The formation energy of 10 crystals that contain aluminium is calculated one candidate at a time, with MACE-MPA-0 in MACE 0.3.16, until one reaches -0.36 eV/atom within 0.09 eV/atom. The table gives the mean nearest-neighbour distance of every candidate from earlier calculations.

```
candidate      structure  mean nearest-neighbour distance (Å)
TaAl3O7           C222_1                               1.8787
TiAlRh2           P4/mmm                               2.6421
AlAgSe2             Amm2                               2.4667
Y2AlGaO6             R-3                               1.9849
Sc3Al2N5          I4/mmm                               2.0437
ScAl4BN6            P3m1                               1.8363
Al4Ga4Sb3As5          Pm                               2.5161
ScAl6Ga4InN12         P1                               1.9243
Al2Ag2Se3S            C2                               2.4194
La2Al8Ru          P4/mmm                               2.8649
```

Among crystals that contain aluminium, those with a larger mean nearest-neighbour distance have mostly had a higher formation energy in earlier results, and the search uses this.

1. The search starts with TaAl3O7, which gives -2.74 eV/atom.
2. The value falls short of the target, so the next candidate has a larger mean nearest-neighbour distance. La2Al8Ru, at 2.8649 Å, gives -0.40 eV/atom.

This meets the target within the tolerance, so the search ends here with this crystal.